The aim is to determine the biaxial strain in the (001) plane at which the volume per atom of CuBS2 (I-42d) reaches 13.63 Å³ to within 0.01 Å³. The question is addressed through calculations with LDA in CP2K. Runs were possible at -0.5, 0, +0.5 and +1 % only, and the discussion below is confined to these settings.

The search begins at 0 %, where the result is 13.51 Å³.

At +1 %, the calculation gives 13.63 Å³. This setting was selected because the preceding value was too low and because stretching a crystal usually gives it more volume.

The deviation from the target is within the tolerance. The search is accordingly complete after two runs.